The task: among 11 films that contain vanadium, find one with an ionisation energy of 5.7 eV, within 0.1 eV. Each candidate takes an r2SCAN calculation in VASP 6.6.1, run one after another. The table below lists the band gap of every candidate, taken from earlier calculations.

\begin{tabular}{lrrr}
\hline
candidate & crystal structure & film & band gap (eV) \\
\hline
NbVBi2O8(100) & I-4m2 & 3.7 Å & 3.7 \\
LaVO4(110) & I4\_1/amd & 7.9 Å & 3.3 \\
MgV2O6(010) & C2/m & 5.2 Å & 2.9 \\
NbVO4(110) & I4\_1md & 4.7 Å & 0.8 \\
TaVO5(010) & P2\_1/m & 7.4 Å & 1.9 \\
V2O5(010) & Pmmn & 11.7 Å & 1.4 \\
VGe2Sb(11-20) & R3m & 3.6 Å & 0.4 \\
V2Zn2O7(110) & C2/m & 10.1 Å & 2.7 \\
BiVO4(101) & I4\_1/a & 14.0 Å & 2.7 \\
V2CdO6(010) & C2/m & 3.6 Å & 2.9 \\
LuVO4(110) & I4\_1/amd & 5.0 Å & 3.4 \\
\hline
\end{tabular}

Among films that contain vanadium, a larger band gap mostly goes with a higher ionisation energy, according to earlier results. This helps us choose.

First comes NbVBi2O8(100): 7.6 eV. Too high. We pick a crystal with a smaller band gap, TaVO5(010) (1.9 eV), and get 6.9 eV. Since the value is too high, the next candidate has a smaller band gap: NbVO4(110) with 0.8 eV, giving 5.6 eV. That matches 5.7 eV closely enough, and we have found our crystal.